The task: find one of 10 crystals with the zinc-blende structure whose band gap is 3.465 eV, within 0.100 eV. We calculate candidates one by one with optB88-vdW in SIESTA 5.4.2. For each candidate, earlier calculations provide the mean nearest-neighbour distance. We list these values below.

| candidate | mean nearest-neighbour distance (Å) |
|---|---|
| InP | 2.5936 |
| MgS | 2.4773 |
| AlSb | 2.7102 |
| AlP | 2.3979 |
| ZrC | 2.2078 |
| AlN | 1.9115 |
| InSb | 2.8817 |
| GaAs | 2.5007 |
| AlAs | 2.4953 |
| SrO | 2.4234 |

The choice follows a trend from earlier results for crystals with the zinc-blende structure: a larger mean nearest-neighbour distance mostly comes with a smaller band gap.

Candidate one is SrO. The calculation gives 2.530 eV. This is too low. So we pick a crystal with a smaller mean nearest-neighbour distance: ZrC, with 2.2078 Å. It gives 0.482 eV. Against expectation, ZrC takes us further from the target. Other factors besides the mean nearest-neighbour distance matter. We keep searching. We need a higher value, so we move to a smaller mean nearest-neighbour distance. AlN has 1.9115 Å and gives 3.472 eV. That matches the target of 3.465 eV, and we stop here after three runs.